Searching films that contain indium for a target surface energy

The question here is which of the 11 films that contain indium comes to a surface energy of 0.150 J/m², to within 0.020 J/m². Calculations are done one candidate at a time, with r2SCAN in VASP 6.6.1. The candidates and their mean nearest-neighbour distances, as obtained in earlier calculations, are as follows:

```
candidate         crystal structure    film  mean nearest-neighbour distance (Å)
GaInAs2(11-20)                  R3m   4.2 Å                               2.4510
InCuSeS(010)                     Cc   8.0 Å                               2.3405
AlIn2SbAs2(100)                Imm2   4.3 Å                               2.5394
InAs(11-20)                wurtzite   8.6 Å                               2.6164
InI(100)                       Cmcm   9.5 Å                               3.1922
In3AsP2(11-20)                 P3m1   6.3 Å                               2.5515
GaInSb2(11-20)                  R3m   4.5 Å                               2.6643
Ga3In2SbAs4(100)              I-4m2   8.4 Å                               2.5197
Sc2InNi2(100)                P4/mbm  10.6 Å                               2.5926
In2TeSe(11-20)                 R-3m   4.2 Å                               2.7943
Al2In2BP5(010)                   Cm   5.8 Å                               2.2204
```

The choice was guided by earlier results for films that contain indium: where the mean nearest-neighbour distance is larger, the surface energy is mostly lower. GaInAs2(11-20) is calculated first and gives 0.476 J/m². The value is above the target, so InAs(11-20) is chosen for its larger mean nearest-neighbour distance of 2.6164 Å. Its result is 0.498 J/m². Contrary to the rule of thumb, InAs(11-20) ended up further from the target. Evidently mean nearest-neighbour distance is not all that counts. The search goes on. With the result too high, the next choice is In2TeSe(11-20), which has a larger mean nearest-neighbour distance (2.7943 Å). The calculation gives 0.271 J/m². As the result exceeds the target, the next candidate has a larger mean nearest-neighbour distance. InI(100) (3.1922 Å) yields 0.136 J/m². The search ends with this crystal, whose result is within the tolerance.